**Setting the c-axis product of resistivity and mean free path of TiAl (P4/mmm) by means of the pressure**

At what pressure does the c-axis product of resistivity and mean free path of TiAl (P4/mmm) come to 9.83 ×10⁻¹⁶ Ω m², within 0.04 ×10⁻¹⁶ Ω m²? Calculations with PBEsol in the unnamed code provide the answer. I could run the calculations only at the following settings: 0, 5, 10, 15 and 20 GPa.

The starting point was 0 GPa, where the value came out as 10.11 ×10⁻¹⁶ Ω m².

Since the first result, taken at the outermost setting, was too high, only one direction was left to explore. The next run used 5 GPa and returned 9.83 ×10⁻¹⁶ Ω m². This falls within the tolerance, and the search was complete.